For Si5GeN8 (Pm), the biaxial strain in the (001) plane giving a minimum direct gap of 4.089 eV, with a tolerance of 0.010 eV, was searched for. The calculations were carried out at the AM05 level using VASP. All structures had been relaxed previously, using PBE. Calculations can be performed only at the following settings: -1.5, -0.75, 0, +0.75 and +1.5 %.

A first calculation was made at 0 %, yielding 4.061 eV. With the value below the target and only one run available, a second point was required. At +1.5 %, 3.904 eV was obtained. The last step led away from the target. Accordingly, the next calculation was performed at −1.5 %, on the other side, yielding 4.139 eV. A linear estimate from the two most recent runs gives about −0.86 %. Since −0.75 % is the nearest available setting, it was used. The result was 4.112 eV. The search is ended without a suitable setting. For the neighbouring settings −0.75 % and 0 %, results on either side of 4.089 eV were obtained, and neither lies within the tolerance. The nearest result, 4.112 eV, was given by −0.75 %. Linear interpolation between the two places the target at about −0.41 %.

The following table lists every run in the sequence in which it was carried out.

```json
[
  {"strain (%)": 0, "minimum direct gap (eV)": 4.061},
  {"strain (%)": 1.5, "minimum direct gap (eV)": 3.904},
  {"strain (%)": -1.5, "minimum direct gap (eV)": 4.139},
  {"strain (%)": -0.75, "minimum direct gap (eV)": 4.112}
]
```